**Zr5Si2C3 (R-3m): adjusting pressure to reach a prescribed mean nearest-neighbour distance**

At what pressure does Zr5Si2C3 (R-3m) attain a mean nearest-neighbour distance of 2.398 Å, to within 0.002 Å? Calculations with PET-OMat-S in UPET 0.3.1 are used to answer this. Calculations are available only at the following settings: 0, 3, 6 and 12 GPa.

The search begins at 0 GPa, where the result is 2.413 Å. So far the value is too high. It is known that pressure usually brings the atoms closer together. The search therefore moves to 3 GPa, and the result is 2.399 Å. This agrees with the target of 2.398 Å within the tolerance, and the search ends after two runs.